## What share of Al replaced by Sc gives AlN (P4_2/mnm) the maximum zone-centre vibration frequency we are after

Our target is a maximum zone-centre vibration frequency of 774.2 cm⁻¹ for AlN (P4_2/mnm), within 5.0 cm⁻¹, and the setting to vary is the share of Al replaced by Sc. Each run is a PET-OMat-S+D3(BJ) calculation in UPET 0.3.1. The calculations can only be run at a fixed set of settings, however: 0, 25, 50 and 75 %.

The opening run is made at 25 % and returns 798.0 cm⁻¹.

This is above the target, but one run alone cannot say in which direction to move. A second run at 0 % gives 805.6 cm⁻¹.

The last change made matters worse, so we switch to the other side and run at 50 %. The result is 772.7 cm⁻¹.

Close enough to the target of 774.2 cm⁻¹, that result ends the search.